### Screening crystals of four elements for a target effective electron mass

In this exercise we look among 9 crystals of four elements for one with an effective electron mass of 0.127 mₑ, within 0.030 mₑ. The effective electron mass is calculated for one candidate at a time with TPSS in VASP 6.6.1.

Earlier calculations already give the minimum direct gap for each candidate, as listed in the following table.

| candidate | structure | minimum direct gap (eV) |
|---|---|---|
| Mg2HgSeS2 | P3m1 | 0.8 |
| Cs3SbAsBr9 | P3m1 | 2.2 |
| Cs3SbAsI9 | P3m1 | 1.7 |
| GaBPN | P3m1 | 0.5 |
| Na2Mg2SbP | P4mm | 1.0 |
| Zn4TeSeS2 | Pmm2 | 1.3 |
| SrZnNF | P4/nmm | 1.3 |
| Cs3SbAsCl9 | P3m1 | 2.7 |
| Zr2HfTiO8 | P1 | 2.9 |

For crystals of four elements, earlier results suggest that a larger minimum direct gap mostly goes with a larger effective electron mass. This trend helps us decide which candidate to try next.

1. The calculation for Na2Mg2SbP, our first candidate, yields 0.228 mₑ.
2. Because the value is above the target, we look for a smaller minimum direct gap and take Mg2HgSeS2 (0.8 eV). Its result is 0.131 mₑ.

With this result the search is over, because this crystal is the one being sought.